**Minimum direct gap of AlGa3O6 (R3) as a function of biaxial strain in the (0001) plane**

Which biaxial strain in the (0001) plane gives AlGa3O6 (R3) a minimum direct gap of 2.9 eV within 0.1 eV? Calculations with PBEsol in FLEUR answer this. The geometries come from a prior relaxation with r2SCAN. Only 0, +1, +2 and +3 % can be used as settings for the runs.

Starting from 0 % gives 3.5 eV. Too high a value from the first run, made at the outermost setting, leaves one side to search. Running +1 % next yields 3.4 eV. The last step helped but fell short. The run at +3 %, further along, gives 2.9 eV. This is within the tolerance, so the search ends after three runs.